We look for the strain along [100] under uniaxial stress that brings the band gap of TiSn3O8 (Immm) to 3.40 eV, to within 0.01 eV, with HSEsol calculations run in the unnamed plane-wave code. Structures were relaxed beforehand with PBE. Calculations are limited to the settings -4.5, -3, -1.5 and 0 %.

Starting point: -4.5 %, giving 3.58 eV. The first run used an end setting of the range and its result was too high, so only settings on one side remain. The next is -3 %, which gives 3.49 eV. The linear estimate from the last two runs is about -1.5 %, so the next run is at -1.5 %, the closest available setting: 3.41 eV. That meets the target 3.40 eV within the tolerance. Search complete after three runs.

For reference, the following table collects the runs described above in the order in which they were made.

\begin{tabular}{lr}
\hline
strain (\%) & band gap (eV) \\
\hline
-4.5 & 3.58 \\
-3 & 3.49 \\
-1.5 & 3.41 \\
\hline
\end{tabular}